### Finding the pressure that gives VZn3 (Cu3Au type) a chosen entropy at 298 K

Calculations with PET-OMAD-S in UPET are used to find out at which pressure the entropy at 298 K of VZn3 (Cu3Au type) equals 28.72 J/(K·mol of atoms), within 0.10 J/(K·mol of atoms). Only the following settings are available for runs: 0, 2, 4 and 8 GPa.

At 4 GPa, the starting point, the result is 29.72 J/(K·mol of atoms). We are above the target and do not yet know in which direction the value falls, so a second run is made at 2 GPa. It yields 30.31 J/(K·mol of atoms). The linear estimate from the last two runs is about 7.4 GPa. The nearest setting we can use is 8 GPa, and it yields 28.66 J/(K·mol of atoms). Since this is within the tolerance, the search is finished after three runs.